# Selection of a crystal with a given minimum direct gap from films that contain phosphorus

Among 12 films that contain phosphorus, one with a minimum direct gap of 1.44 eV ± 0.05 eV is to be found. r2SCAN calculations in the unnamed code are made for one candidate at a time. From earlier calculations, the following values of mean nearest-neighbour distance are available for the candidates:

| candidate | crystal structure | film | mean nearest-neighbour distance (Å) |
|---|---|---|---|
| Al4GaAs4P(11-20) | R3m | 8.0 Å | 2.401 |
| Ga2In3As3P2(11-20) | R3m | 6.2 Å | 2.469 |
| In5AsP3N(010) | Imm2 | 8.2 Å | 2.423 |
| Al2In2P3N(11-20) | P3m1 | 7.7 Å | 2.249 |
| MgSiP2(110) | I-42d | 16.2 Å | 2.300 |
| MgZn2P2(11-20) | P-3m1 | 5.9 Å | 2.434 |
| Al2PN(11-20) | P3m1 | 5.2 Å | 1.958 |
| Ga2PN(11-20) | P3m1 | 5.3 Å | 2.000 |
| Ga2InP3(10-10) | P6_3mc | 10.2 Å | 2.369 |
| Sr2Au2AsP(11-20) | P-6m2 | 11.0 Å | 2.697 |
| InP(110) | – | 8 Å, P at the surface | 2.535 |
| In6SbAs2P3(10-10) | P31m | 19.5 Å | 2.584 |

Among films that contain phosphorus, a larger mean nearest-neighbour distance has mostly been found together with a smaller minimum direct gap in earlier results. The choice of the next candidate was guided by this.

First, In6SbAs2P3(10-10) is tried, giving 0.85 eV. Since the value is too low, a smaller mean nearest-neighbour distance is looked for. MgSiP2(110) (2.300 Å) is chosen and gives 1.40 eV. Since the result lies within the tolerance of the target, the search among the crystals is ended here, after two runs.